**Search for the biaxial strain in the plane normal to [111] that yields a target volume per atom in AgCl (rock salt)**

The biaxial strain in the plane normal to [111] required for the volume per atom of AgCl (rock salt) to reach 20.12 Å³, within a tolerance of 0.01 Å³, is located by a series of PBEsol runs in the unnamed code. The search was confined to the discrete settings -2.5, -2.08, -1.25, -0.83, -0.42, 0, +0.83, +1.25, +1.67, +2.08 and +2.5 %.

The first run, at +2.5 %, gives 20.32 Å³. Because stretching a crystal usually gives it more volume and the current value was too high, +2.08 % was chosen for the next run, giving 20.30 Å³. A linear estimate from the last two runs places the target near -1.70 %, so the closest available setting, -2.08 %, is used next and yields 20.05 Å³. A straight line through the last two runs reaches the target at about -0.92 %. The nearest available setting, -0.83 %, gives 20.15 Å³. Linear estimation based on the last two runs gives a setting of about -1.20 %. The run at -1.25 %, the closest available, results in 20.12 Å³. With this value, the target of 20.12 Å³ is reached within the tolerance after five runs, and the search was stopped.